## Lattice parameter a of AlSb (zinc blende) as a function of share of Al replaced by In

For AlSb (zinc blende), the share of Al replaced by In is sought that gives a lattice parameter a of 6.624 Å, with a tolerance of 0.020 Å. All runs use PBE in VASP 6.6.1. The protocol allows calculations at 0, 25, 50, 75 and 100 % and at no intermediate or further settings.

An initial run at 50 % returns 6.425 Å. The result lies below the target. A single run cannot indicate the direction of change, so a second is made at 75 %, returning 6.533 Å. A straight line through the last two runs reaches the target at about 96 %. The nearest available setting is 100 %, which gives 6.637 Å. The result agrees with the target of 6.624 Å to within the tolerance, so the search is complete after three runs.